The task: find the biaxial strain in the (0001) plane at which the mean nearest-neighbour distance of Al2AsP (R3m) comes to 2.402 Å, within 0.001 Å. The runs use GFN1-xTB in tblite. For this search, the available settings are 0, +1.2, +2.4 and +3.6 %. Values in between cannot be calculated.

First try: 0 %. This gives 2.386 Å.

Here the result is too low. It is known that stretching a crystal usually moves its atoms apart. Following this, we try +1.2 %. It yields 2.395 Å.

Next comes a linear estimate. The last two runs point to about +2.1 %. At +2.4 %, the closest setting, the result is 2.403 Å.

The result matches 2.402 Å within the tolerance. We stop here.

Here are the runs, in the order in which they were carried out.

```
strain (%)  mean nearest-neighbour distance (Å)
0                                         2.386
1.2                                       2.395
2.4                                       2.403
```